## Screening single layers for a wanted effective hole mass

Among 9 single layers, one with an effective hole mass of 0.23 mₑ (tolerance 0.01 mₑ) is sought. Each candidate is calculated in turn with PBE in PySCF 2.15.1. The geometries come from an earlier relaxation with PBEsol. Each candidate's band gap, taken from earlier calculations, is listed below.

| candidate | band gap (eV) |
|---|---|
| Sn4TeSeS2 | 0.878 |
| W3MoTe8 | 1.209 |
| AlGaTl2Te2Se2 | 0.837 |
| Ge4TeSeS2 | 0.954 |
| Pb4TeSeS2 | 1.192 |
| Sn2Se3S | 0.819 |
| AlGaIn2Te2Se2 | 1.258 |
| W2Se3S | 1.728 |
| Mo2Se3S | 1.615 |

Guide: for single layers, earlier results show a larger effective hole mass mostly where the band gap is larger.

For Sn4TeSeS2, tried first, the effective hole mass comes out at 0.15 mₑ. Too low. Next is Ge4TeSeS2, whose band gap is larger (0.954 eV). Result: 0.18 mₑ. Too low, hence Pb4TeSeS2, with band gap 1.192 eV, which is larger. It gives 0.21 mₑ. A linear estimate places the target near a band gap of 1.351 eV. Of the remaining candidates, AlGaIn2Te2Se2 (1.258 eV) is closest and yields 0.23 mₑ. This crystal is therefore the answer, found after four runs.